At which share of Te replaced by S does the lattice parameter c of ZnCdTeSe (R3m) reach 20.12 Å, within 0.07 Å? This is answered here by calculations with Stillinger-Weber in LAMMPS 22 Jul 2025. The data set covers the settings 0, 33.3, 66.7 and 100 % and no others.

Run one is made at 0 %. It gives 21.12 Å.

The search began at one boundary of the settings, where the value proved too high. Moving to the only side left, it tries 66.7 % and finds 20.26 Å.

The direction was right but the step too short. A run further on, at 100 %, gives 19.89 Å.

The search ends without a match. Settings 66.7 % and 100 % sit next to each other and their results enclose 20.12 Å, yet both fall outside the tolerance. The best available choice is 66.7 %, giving 20.26 Å, and a straight line between the two results would reach the target near 79 %.